The task is to determine the strain along [110] under uniaxial stress that brings the density of V2Se8I (I422) to 4.76 g/cm³, allowing a deviation of 0.01 g/cm³. Each run is a PBE calculation in VASP. Consider only -1.5, -0.75, 0, +0.75 and +1.5 %, since runs at any other setting are not possible here.

The run at -0.75 % returns 4.79 g/cm³.

With the value too high, the next setting is chosen on the side indicated by the fact that stretching a crystal usually lowers its density. This is +0.75 %, and the result is 4.76 g/cm³.

The tolerance is satisfied, and the search is complete.